We want to find the pressure at which InAgO2 (R-3m) attains a minimum optical phonon frequency of 84.01 cm⁻¹, to within 0.70 cm⁻¹. This is done with a series of calculations using PBEsol in VASP. Runs can be made at 0, 5, 10 and 20 GPa, but not at values in between or beyond these.

A first calculation at 5 GPa returns 81.36 cm⁻¹. Because the value falls short of the target and one point alone does not reveal the trend, we add a run at 0 GPa, which yields 84.17 cm⁻¹. With this result inside the tolerance, the search stops, having taken two runs in total. If we interpolate between the calculated points, the value of exactly 84.01 cm⁻¹ corresponds to roughly 0.28 GPa.